Using PET-OMat-S in UPET, the change in volume per atom was computed candidate by candidate to find, among 14 lanthanum-doped crystals that contain oxygen, one at 5.527 % within 0.300 %. Earlier calculations had provided the distance to the site's neighbours for every candidate, as summarised in the following table.

| candidate | crystal structure | defect | mean distance to neighbours (Å) |
|---|---|---|---|
| Ba3NaRu2O9 | P6_3/mmc | La-doped, cell of 30 atoms | 2.9140 |
| Mg2Zn3O5 | R-3m | La-doped, cell of 40 atoms | 2.3333 |
| Ba2Nb5O9 | P4/mmm | La-doped, cell of 32 atoms | 2.9051 |
| Sc2AlGaO6 | R3 | La-doped, cell of 40 atoms | 2.4206 |
| Sr2GeO4 | Ama2 | La-doped, cell of 28 atoms | 2.2929 |
| CeO2 | fluorite | La-doped, cell of 24 atoms | 2.4733 |
| BaO | rock salt | La-doped, cell of 32 atoms | 2.5375 |
| LuY3O6 | R3 | La-doped, cell of 30 atoms | 2.4431 |
| CaHf2PbO6 | Imm2 | La-doped, cell of 40 atoms | 2.4904 |
| YTaO4 | P2/c | La-doped, cell of 24 atoms | 2.4918 |
| Gd2O3 | P-3m1 | La-doped, cell of 30 atoms | 2.4978 |
| TiO2 | I4_1/amd | La-doped, cell of 30 atoms | 2.3041 |
| BaBiO3 | C2/m | La-doped, cell of 30 atoms | 2.4597 |
| Mg2ZrO4 | Imma | La-doped, cell of 28 atoms | 2.3436 |

Previous results on lanthanum-doped crystals that contain oxygen showed the distance to the site's neighbours and the change in volume per atom mostly moving in opposite directions, those with a larger distance to the site's neighbours having a smaller change in volume per atom. This guided the search. The calculation for La-doped YTaO4, the first candidate, yielded 3.080 %. As the result was too low, La-doped TiO2 followed, with a smaller distance to the site's neighbours of 2.3041 Å. It gave 7.374 %. A straight line through the last two results placed the target at a distance to the site's neighbours of about 2.3848 Å. Of the remaining candidates, La-doped Sc2AlGaO6 came closest, with 2.4206 Å, and gave 1.675 %. From a straight line through the two latest results, the target was expected near a distance to the site's neighbours of 2.3419 Å. We therefore calculated La-doped Mg2ZrO4, with 2.3436 Å, and obtained 4.000 %. To raise the result, we selected La-doped Mg2Zn3O5, whose distance to the site's neighbours of 2.3333 Å was smaller, and obtained 5.628 %. The search among crystals ended here, as this candidate matched the target within the tolerance.